**Finding a target minimum direct gap among crystals of space group Cm**

Among 12 crystals of space group Cm, we look for one that reaches a minimum direct gap of 0.27 eV, within 0.06 eV, calculating each candidate with PBE+D3(BJ) in GPAW. PBEsol provides the relaxed crystal structures that these calculations start from.

The known mean atomic mass of all candidates appears in the following table.

```json
[
  {"candidate": "Mg3CdTe4", "mean atomic mass (u)": 87.0},
  {"candidate": "Zn3CdHg2Se6", "mean atomic mass (u)": 98.6},
  {"candidate": "Ga2AsP", "mean atomic mass (u)": 61.3},
  {"candidate": "AlGa7As5P3", "mean atomic mass (u)": 61.4},
  {"candidate": "In2SiGeO7", "mean atomic mass (u)": 40.2},
  {"candidate": "Al6Sb3As2P", "mean atomic mass (u)": 59.0},
  {"candidate": "MgZnCd2S4", "mean atomic mass (u)": 55.3},
  {"candidate": "AlGa4InAs2P4", "mean atomic mass (u)": 57.9},
  {"candidate": "Ga4In2AsP5", "mean atomic mass (u)": 61.5},
  {"candidate": "GaInO3", "mean atomic mass (u)": 46.5},
  {"candidate": "AlGaIn2Se6", "mean atomic mass (u)": 80.0},
  {"candidate": "Al5As2P3", "mean atomic mass (u)": 37.8}
]
```

To choose among the candidates, the search uses what earlier results show for crystals of space group Cm, namely that a higher mean atomic mass mostly comes with a smaller minimum direct gap.

Starting with AlGa4InAs2P4, we find a minimum direct gap of 1.30 eV. Since the value is too high, we choose Mg3CdTe4, with a higher mean atomic mass of 87.0 u. The calculation gives 1.84 eV. The value for Mg3CdTe4 moves the wrong way. Clearly the mean atomic mass is not all that counts. Since the value is too high, we choose Zn3CdHg2Se6, with a higher mean atomic mass of 98.6 u. The calculation gives 0.26 eV. The crystal thus fulfils the condition, and the search ends after three runs.